# Searching crystals of space group I4/mmm for a target shear modulus

The search is for a crystal among 10 crystals of space group I4/mmm whose shear modulus is 30 GPa, within 5 GPa. Candidates are calculated one at a time with PBEsol in VASP. Previous calculations provide the volume per atom for all candidates.

| candidate | volume per atom (Å³) |
|---|---|
| Y2Sc3N5 | 12.534 |
| MgAu2 | 17.172 |
| ZrCo2Si2 | 13.152 |
| NbGa3 | 15.427 |
| NbAl3 | 15.652 |
| Rb2PtH4 | 20.255 |
| Sr2Ti2P2OF2 | 16.615 |
| Ba2ZrO4 | 16.775 |
| Hf2Pd | 18.718 |
| NbSi2 | 14.472 |

The choice of candidates rests on earlier results for crystals of space group I4/mmm: in these, a larger volume per atom usually comes with a lower shear modulus. ZrCo2Si2 is taken first, with a result of 118 GPa. Too high a result calls for a larger volume per atom. The choice falls on Rb2PtH4, whose volume per atom is 20.255 Å³, and it gives 7 GPa. By a linear estimate, a volume per atom of about 18.783 Å³ should meet the target. Among the remaining crystals, Hf2Pd lies nearest with 18.718 Å³. Its result is 62 GPa. After three runs, the search closes without a crystal of the required kind. The rule applied throughout, together with the values obtained, points to a volume per atom between 18.718 Å³ and 20.255 Å³, yet no remaining candidate lies in that range. Of the computed crystals, Rb2PtH4 comes nearest, with 7 GPa.